This search looks for the strain along [001] under uniaxial stress that brings the birefringence of Sr2ZrTiO6 (I4/m) to 0.0158, with a tolerance of 0.0008, using PBEsol calculations run in the unnamed plane-wave code. Only the settings -1, -0.5, 0, +0.5 and +1 % were available for the runs.

Starting at −0.5 %, we obtain 0.0241.

The value is above the target. Since one run alone does not indicate the direction, we try +0.5 %, which gives 0.0157.

Since this matches the target of 0.0158 within the tolerance, no further runs are needed.

Between the runs, the interpolated setting for exactly 0.0158 is about +0.488 %.